The question is which of 9 crystals of three elements has a transverse speed of sound within 0.1 km/s of 1.0 km/s. Calculations with SevenNet-l3i5 in SevenNet are made for one candidate after another.

The table below gives the known mean atomic mass for every candidate.

| candidate | structure | mean atomic mass (u) |
|---|---|---|
| Fe6Co5Pd | Pmmm | 61 |
| HfSe2O6 | P2_1/c | 48 |
| SiGe3S8 | C2 | 42 |
| YAsO4 | I4_1/amd | 38 |
| HfSiC2 | P3m1 | 58 |
| Al3As2P | I-4m2 | 44 |
| MgAl2Se4 | spinel | 56 |
| ZnAlAu | half-Heusler | 96 |
| Y2Si2S7 | C2/m | 42 |

Within crystals of three elements, earlier results show a trend. Those whose mean atomic mass is higher mostly have a transverse speed of sound that is lower. This trend guides which candidate is taken next.

The search starts with Y2Si2S7, which gives 2.8 km/s. The result is above the target. The next candidate, ZnAlAu, has a higher mean atomic mass of 96 u and gives 1.0 km/s. The target was 1.0 km/s, and this result lies within the tolerance. This crystal is therefore the one that was sought.